Finding a crystal among crystals of space group P4/mmm that has the wanted density of states near the Fermi level

Which of these 10 crystals of space group P4/mmm has a density of states near the Fermi level of 0.357 states/eV per atom, within 0.020 states/eV per atom? The density of states near the Fermi level is calculated with optB88-vdW in SIESTA 5.4.2, one candidate at a time. The structures used here come from an earlier relaxation with r2SCAN.

The mean atomic mass is already known for every candidate and is listed below.

| candidate | mean atomic mass (u) |
|---|---|
| LaGa5Ir | 97 |
| TaAlCu2 | 84 |
| BaAl2SnO6 | 41 |
| GaAgRe2 | 138 |
| Y2TiAlO6 | 35 |
| GaHgRe2 | 161 |
| SrNb2PbO6 | 58 |
| BaSc2SnO6 | 44 |
| TiAlBi2O6 | 59 |
| Ta3WMo2 | 153 |

Since earlier results for crystals of space group P4/mmm show a higher mean atomic mass mostly going with a higher density of states near the Fermi level, the search follows that pattern when choosing candidates. The search begins with BaSc2SnO6, at 0.716 states/eV per atom. That is too high, so next comes a crystal with a lower mean atomic mass: Y2TiAlO6, at 35 u. It gives 0.355 states/eV per atom. This crystal is the one we were after, and the search ends.